The question in this part is which of 11 crystals that contain chlorine has a minimum direct gap of 0.717 eV, within 0.100 eV, where the minimum direct gap is calculated for one candidate at a time with PBE+D3(BJ) in GPAW 26.7.0. The formation energy of each candidate is already known from earlier calculations and is listed in the table below.

```
candidate   structure  formation energy (eV/atom)
TiZnCl2O2        Pmm2                      -1.991
Mg2BrCl3         C2/m                      -1.946
As4P3Cl3           Pc                      -0.114
CdHgBr2Cl2     P2_1/m                      -0.922
BiSeCl           Pnma                      -0.726
ScAlCl6            R3                      -1.960
Sb2I3Cl3         P31m                      -0.808
ScCl3             R-3                      -2.279
TaSbCl8          Cmmm                      -1.098
Cs2CaH2Cl2     P4/mmm                      -1.364
ScVAs2Cl2          Pm                      -0.874
```

Previous results for crystals that contain chlorine reveal a tendency for a higher formation energy to accompany a smaller minimum direct gap, and the candidates were chosen with this in mind.

Starting with TiZnCl2O2, the minimum direct gap comes out as 2.233 eV.

Because the last result is too high, Cs2CaH2Cl2 was taken next, as its formation energy of -1.364 eV/atom is higher, and the calculation gives 3.865 eV.

Against the rule of thumb, Cs2CaH2Cl2 moved the result further from the target, which shows that the formation energy alone does not decide the outcome, and the search goes on. Since the result is too high, I chose a crystal with a higher formation energy next, namely As4P3Cl3 (-0.114 eV/atom), and it gives 0.730 eV.

Since this result lies within the tolerance, this crystal is the one being looked for, and the search was complete after three runs.